For Al2In5As5P2 (R3m), we look for the strain along [0001] under uniaxial stress that brings the volume per atom to 25.72 Å³, allowing a tolerance of 0.02 Å³. Each run is a calculation with PBEsol in VASP. We should keep in mind that runs can only be made at the following settings: -1, 0, +1 and +2 %.

Starting at 0 %, we find 25.85 Å³. The value so far is too high. Since stretching a crystal usually gives it more volume, the next setting should lie on the side this indicates, and so we take -1 %, which gives 25.71 Å³.

The result is close enough to the target of 25.72 Å³, and no further runs are needed. For exactly 25.72 Å³, interpolation between the runs gives a setting of about -0.93 %.